Calculations with r2SCAN in VASP 6.6.1 are used to find the biaxial strain in the (010) plane at which the volume per atom of BaCaTi2O6 (Amm2) comes to 11.738 Å³, within 0.050 Å³. Calculations can be carried out only at the following settings: -3, -1.5, 0, +1.5 and +3 %.

A first run was made at +3 %, giving 12.820 Å³. The result so far is too high. Given that stretching a crystal usually gives it more volume, the appropriate next setting is 0 %, and the value obtained with it is 12.248 Å³. The linear estimate based on the last two runs is about -2.7 %. Since -3 % is the nearest available setting, it was chosen, giving 11.720 Å³. The value is accepted, since it falls within the tolerance of the target. The search ends after three runs.